I used PBEsol in VASP to find which of 16 crystals of space group P4mm that contain rhodium reaches a density of 9.271 g/cm³. The tolerance was 0.100 g/cm³, and each run covered one candidate. The candidates and their known mean atomic mass:

| candidate | mean atomic mass (u) |
|---|---|
| AlNiCuRh | 63.0 |
| Al3NiRhIr | 72.5 |
| Al2CuRh | 55.1 |
| Al3CuPtRh | 73.7 |
| Al3CoPtRh | 73.0 |
| CoPtRhRu | 114.5 |
| Al4PtRh2Ru | 76.2 |
| Mn3Rh3Sn2 | 88.9 |
| Al4CoRh2Ru | 59.2 |
| NbAlRhRu | 81.0 |
| Al3NiRhRu | 57.3 |
| Al3CoNiRh | 50.2 |
| TiAlRhRu | 69.7 |
| Al3NiPtRh | 72.9 |
| AlGaCu2Rh2Ru2 | 79.0 |
| Al5Ni3CuRh | 47.7 |

Earlier results for crystals of space group P4mm that contain rhodium show that those with a higher mean atomic mass mostly have a higher density. I used that to choose among the candidates.

The search began with NbAlRhRu. That gives 9.382 g/cm³. The value is too high. Next came AlGaCu2Rh2Ru2, with a lower mean atomic mass of 79.0 u. That gives 10.161 g/cm³. With AlGaCu2Rh2Ru2, the rule of thumb failed. Other factors besides mean atomic mass matter here. As the value is above the target, Al3NiPtRh is chosen next for its lower mean atomic mass of 72.9 u, and it gives 9.263 g/cm³. That matches the target of 9.271 g/cm³. The search ends with this crystal, after three runs.